Among 10 crystals that contain barium, the aim is to find one with a shear modulus of 102.50 GPa, within 3.00 GPa, calculating one candidate at a time with PET-OMat-S in UPET.

From earlier calculations, the mean nearest-neighbour distance is available for every candidate. These values appear in the table that follows.

| candidate | structure | mean nearest-neighbour distance (Å) |
|---|---|---|
| Ba2HgTeO6 | Fm-3m | 2.21 |
| BaPd2Bi2 | P4/mmm | 2.99 |
| BaSrHf2O6 | Fm-3m | 2.26 |
| Ba4Si5Ge3 | C2 | 2.72 |
| Ba2MgS3 | P-3m1 | 2.98 |
| BaSrMg4 | P6_3mc | 3.41 |
| BaCaSb4 | Pm | 3.11 |
| BaHfPCl | R3m | 2.77 |
| BaTiO3 | cubic perovskite | 2.18 |
| BaPbS2 | P2_1/c | 2.88 |

Among crystals that contain barium, a larger mean nearest-neighbour distance has mostly gone with a lower shear modulus in earlier results, and the choice of candidates follows this.

First, Ba4Si5Ge3 is calculated, giving a shear modulus of 25.08 GPa.

Too low a result points to a smaller mean nearest-neighbour distance, and BaTiO3, at 2.18 Å, is calculated next, yielding 103.98 GPa.

This crystal is therefore the one that was sought.